Using the unnamed code at the r2SCAN level, we search for the biaxial strain in the (10-10) plane at which BaAu2 (P6/mmm) attains a strain normal to the plane of 0.47 %, to within 0.10 %. The search is restricted to the discrete settings -1, -0.5, +0.5 and +1 %.

Starting at +0.5 %, we obtain −0.51 %. The result to date is too low. It is established that a crystal that is stretched in a plane usually gets thinner across it, so the search continues with −0.5 %, for which a value of 0.51 % is obtained. Agreement with 0.47 % is thus achieved within the tolerance, concluding the search after two runs. Interpolating between the calculated points, the target of 0.47 % itself would be attained at about −0.461 %.